## Which of the crystals that contain aluminium has the wanted mean nearest-neighbour distance

Among 10 crystals that contain aluminium, find one with a mean nearest-neighbour distance of 2.4904 Å to within 0.0300 Å. Each candidate needs its own r2SCAN+rVV10 calculation in the unnamed plane-wave code.

The mean atomic mass of each candidate is known in advance. Here it is.

```
candidate             mean atomic mass (u)
TaAlFe2 (Heusler)                       80
GaAlSb2 (P-4m2)                         85
Al3NiCuRh (Cmcm)                        51
Al3Ni2Ag (P4/mmm)                       51
Al3As2P (P3m1)                          44
TiAlMoC (P-3m1)                         46
AlNi2Cu (P4/mmm)                        52
Al2CuAg (P-6m2)                         56
MgHfAl2O6 (P4/mmm)                      35
Zn2AlInO5 (P6_3/mmc)                    39
```

We use a rule from earlier results for crystals that contain aluminium. A higher mean atomic mass usually comes with a larger mean nearest-neighbour distance. This guides the choice.

MgHfAl2O6 comes first. Its mean nearest-neighbour distance is 1.9437 Å. Too low. The next candidate should have a higher mean atomic mass. We take TaAlFe2 (80 u), which gives 2.5337 Å. A lower mean atomic mass should bring the value down. So we try AlNi2Cu, at 52 u. The result is 2.4709 Å. This is the crystal we were looking for.